# Al2Os (I4/mmm): steering its in-plane stress with the biaxial strain in the (001) plane

Which biaxial strain in the (001) plane brings the in-plane stress of Al2Os (I4/mmm) to -6.0 GPa, give or take 0.6 GPa? Runs with PBE in Quantum ESPRESSO settle it. The available runs cover -1.6, -0.8, +0.8 and +1.6 % and nothing in between.

At +1.6 %, the first calculation yields 5.7 GPa. So far the result is too high, and more stretching needs more tensile stress. That points the search toward -0.8 %, where the value becomes -3.1 GPa. A straight line through the last two runs reaches the target at about -1.59 %. The nearest available setting is -1.6 %, which gives -6.2 GPa. The value meets the target of -6.0 GPa within the tolerance. The search is complete after three runs.